## Search over biaxial strain in the (001) plane for a target volume per atom of TaMnAlRu (F-43m)

At which biaxial strain in the (001) plane does the volume per atom of TaMnAlRu (F-43m) come to 13.992 Å³? The tolerance is 0.010 Å³. Runs are done with PET-OMat-S in UPET. The available settings are -1.5, -1, -0.5 and 0 %. No others can be run.

The search starts at −1 %, which gives 14.058 Å³. The result is too high. From physics, stretching a crystal usually gives it more volume. That points to −1.5 % as the next setting. −1.5 % gives 13.993 Å³. This is close enough. The search is complete after two runs.